### Setting the lattice parameter a of Sn2Bi2O7 (Fd-3m) by adjusting the pressure

This page records a search for the pressure at which the lattice parameter a of Sn2Bi2O7 (Fd-3m) comes to 10.568 Å, with a tolerance of 0.004 Å. All runs use PBEsol in VASP 6.6.1. Only the settings 0, 1.5, 3 and 4.5 GPa are available for runs.

Starting at 0 GPa, the result is 10.629 Å.

The value so far is too high. Since pressure usually shortens the lattice parameters, the next run moves to 3 GPa, which gives 10.568 Å. That is within the tolerance, and the search is complete.